Screening crystals of space group I-4 for a target band gap

The target is a band gap of 6.129 eV within 0.200 eV. Candidates are 8 crystals of space group I-4, calculated successively with B3LYP in the unnamed plane-wave code. Structures were relaxed beforehand with PBEsol. Already known for all candidates is the mean atomic mass, shown below.

\begin{tabular}{lr}
\hline
candidate & mean atomic mass (u) \\
\hline
ScNbS4 & 44 \\
Hf2SiGeO8 & 49 \\
Zr2SiGeO8 & 34 \\
NbAsS4 & 49 \\
NbSbS4 & 57 \\
NbInS4 & 56 \\
ZrHfSiGeO8 & 42 \\
BaSrZrTiO6 & 46 \\
\hline
\end{tabular}

For crystals of space group I-4, earlier results link a higher mean atomic mass mostly to a smaller band gap. This guides the selection.

For NbInS4, the first candidate, the band gap is 2.139 eV. Since the value lies below the target, we turn to ScNbS4, whose mean atomic mass is lower at 44 u. It gives 2.991 eV. To raise the result, the next candidate has a lower mean atomic mass: Zr2SiGeO8 at 34 u, yielding 6.213 eV. This is the crystal sought, found after three runs.